For LuAl8Cu4 (I4/mmm), the biaxial strain in the (001) plane is sought at which the density comes to 5.393 g/cm³, with a tolerance of 0.008 g/cm³. Each run is a PBE calculation in VASP 6.6.1. Calculations are available only at -0.5, 0, +0.5 and +1 %.

The search starts at −0.5 %, where the result is 5.448 g/cm³. It is known that stretching a crystal usually lowers its density. Given a result that is too high, the search continued with 0 %, which gave 5.408 g/cm³. Since the last step did not go far enough, the setting is advanced to +0.5 %, which yields 5.368 g/cm³. The search ends without a suitable setting. The target 5.393 g/cm³ lies between the results for the neighbouring settings 0 % and +0.5 %, but neither falls within the tolerance. The closest is 0 %, with 5.408 g/cm³, and a straight line between the two results reaches the target at about +0.19 %.